The question is which of 12 crystals that contain titanium has a formation energy of -1.2902 eV/atom, within 0.1000 eV/atom. The formation energy is calculated with PBE in GPAW, one candidate after the other. The following table gives the known mean nearest-neighbour distance of the candidates. All values are from earlier calculations.

| candidate | mean nearest-neighbour distance (Å) |
|---|---|
| Ti3Pt3SiGe2 (C222) | 2.56 |
| Ti2PN (R-3m) | 2.24 |
| Hf2TiNbN4 (Pmn2_1) | 2.20 |
| ZrTiO4 (P2_1) | 1.99 |
| TiMoCN (R3m) | 2.13 |
| TiAl3O6 (R3) | 1.90 |
| Ba2HfTiO6 (Fm-3m) | 2.20 |
| TiSiO4 (P-3m1) | 1.70 |
| TiNbAl2Ni4 (P4/mmm) | 2.57 |
| TiNbMo2 (Heusler) | 2.77 |
| Ti3Al2WC2 (P3m1) | 2.29 |
| TiSiO4 (P2) | 1.69 |

The search relies on a rule for crystals that contain titanium. From earlier results, those with a larger mean nearest-neighbour distance mostly show a higher formation energy. First we calculate Hf2TiNbN4. The formation energy is -1.4806 eV/atom. The result is below the target. Next is Ti3Al2WC2, whose mean nearest-neighbour distance is larger, at 2.29 Å. It gives -0.6229 eV/atom. Above the target, so we move to a smaller mean nearest-neighbour distance. Ti2PN has 2.24 Å and gives -1.3080 eV/atom. This crystal is the match. The search took three runs.